## A target band gap among crystals that contain nitrogen

Among 15 crystals that contain nitrogen, we look for one with a band gap of 4.214 eV within 0.200 eV. PBE+D3(BJ) calculations in Quantum ESPRESSO handle one candidate after the other. The crystal structures come from an earlier relaxation with PBEsol. The following table gives the known mean atomic mass for all candidates.

| candidate | mean atomic mass (u) |
|---|---|
| InAlN2 (Pmc2_1) | 42.45 |
| B2PN (P-4m2) | 16.65 |
| GaInN2 (Pmc2_1) | 53.14 |
| InN (wurtzite) | 64.41 |
| BN (wurtzite) | 12.41 |
| Si3N4 (P6_3/m) | 20.04 |
| MgSiN2 (Pna2_1) | 20.10 |
| AlIn3N4 (R3m) | 53.43 |
| Ga4Sb3N (P-4m2) | 82.27 |
| In3As2N (Imm2) | 84.72 |
| B4P3N (P6_3mc) | 18.77 |
| Cs2Rb2NCl (Pm) | 81.04 |
| Ga2PN (P3m1) | 46.11 |
| In2PN (P3m1) | 68.66 |
| Ga2PN (P-4m2) | 46.11 |

This trend holds for crystals that contain nitrogen in earlier results: as the mean atomic mass gets higher, the band gap mostly gets smaller. It guides which candidate comes next.

First, we calculate BN and obtain 5.255 eV. That is too high, so the next candidate has a higher mean atomic mass: MgSiN2, at 20.10 u. It gives 4.155 eV. With this result inside the tolerance, the search is complete.